Which of 10 films that contain tungsten has a density of states near the Fermi level of 0.20 states/eV per atom, within 0.04 states/eV per atom? The density of states near the Fermi level was calculated with PBEsol in Quantum ESPRESSO 7.5, one candidate at a time.

The table lists the mean nearest-neighbour distance of the candidates, as obtained in earlier calculations.

| candidate | crystal structure | film | mean nearest-neighbour distance (Å) |
|---|---|---|---|
| AgW2(001) | Fmmm | 6.9 Å | 2.694 |
| In2W11(001) | – | 8 Å, In at the surface | 2.592 |
| AuW(110) | CsCl type | 18.1 Å | 2.742 |
| WP(100) | Pnma | 8.5 Å | 2.432 |
| W2Mo5(001) | C2/m | 5.2 Å | 2.553 |
| TiWSi2(100) | Imm2 | 6.2 Å | 2.494 |
| TiCu2AgW(110) | I4mm | 5.7 Å | 2.597 |
| RuWO5(010) | Amm2 | 7.8 Å | 1.858 |
| TiW(100) | Cmmm | 6.3 Å | 2.618 |
| WO2(001) | P4_2/mnm | 5.3 Å | 1.906 |

Within films that contain tungsten, the mean nearest-neighbour distance and the density of states near the Fermi level have mostly risen together in earlier results: a larger mean nearest-neighbour distance, a higher density of states near the Fermi level. That helps decide where to look. The first candidate is W2Mo5(001), whose density of states near the Fermi level comes out at 1.14 states/eV per atom. The result lies above the target. We therefore moved to a smaller mean nearest-neighbour distance and tried WO2(001) (1.906 Å), which gives 0.19 states/eV per atom. The search is finished: this is the crystal that was sought, found after two runs.